### Which of the crystals that contain silicon has the desired minimum direct gap

Which of 15 crystals that contain silicon has a minimum direct gap of 7.39 eV, within 0.20 eV? To answer this, TASK calculations are run in GPAW on one candidate after another. The crystal structures used here had been relaxed beforehand with HSE06. The known values of the mean atomic mass for the candidates are collected in the following table.

| candidate | mean atomic mass (u) |
|---|---|
| SiGe (P-6m2) | 50.4 |
| SiGe (P-3m1) | 50.4 |
| CaAu2SiS4 (I222) | 73.8 |
| Cu2HgSiTeSeS2 (Cm) | 78.3 |
| Mg2SiGeO6 (C2/m) | 24.5 |
| Ca2SiO4 (I4/mmm) | 24.6 |
| CaSiO3 (cubic perovskite) | 23.2 |
| ZrSiO4 (I4_1/amd) | 30.6 |
| SrSiO3 (cubic perovskite) | 32.7 |
| Zr2HfSiC4 (P3m1) | 54.6 |
| CdCuAgSiTe4 (I-4) | 102.8 |
| ZnAg2SiS4 (I-4) | 54.7 |
| ZrSiSe4 (I4_1/amd) | 72.5 |
| Au2SiPbS4 (I222) | 94.7 |
| ZnCu2SiTe4 (I-42m) | 91.4 |

Earlier results for crystals that contain silicon indicate that a higher mean atomic mass mostly goes together with a smaller minimum direct gap. The choice of candidates was based on this.

As a starting point, ZnAg2SiS4 is calculated, giving a minimum direct gap of 3.23 eV.

The value falls short of the target, and the search therefore moves to a lower mean atomic mass. For Mg2SiGeO6, with a mean atomic mass of 24.5 u, the result is 5.72 eV.

As this is below the target, the next candidate is CaSiO3, whose mean atomic mass of 23.2 u is lower. Its calculation yields 7.44 eV.

This crystal is therefore the one that was sought, found after three runs.